Adjusting biaxial strain in the (100) plane to reach a chosen volume per atom in CaC2 (I4/mmm)

Calculations with optB88-vdW in VASP were used to find the biaxial strain in the (100) plane that brought the volume per atom of CaC2 (I4/mmm) to 15.993 Å³, within 0.040 Å³. Settings available for the runs: 0, +0.8, +1.6 and +2.4 %. Nothing in between could be run.

Started at 0 %. Result: 15.690 Å³. Result too low. Because stretching a crystal usually gives it more volume, the search moved to +0.8 %, which returned 15.883 Å³. A straight line through the last two runs reached the target at about +1.26 %. The nearest available setting was +1.6 %, which gave 16.078 Å³. The search ended without a match. The target, 15.993 Å³, lay between the results for +0.8 % and +1.6 %, two neighbouring settings, yet both missed it by more than the tolerance. +1.6 % came closest at 16.078 Å³. Linear interpolation put the target at roughly +1.25 %.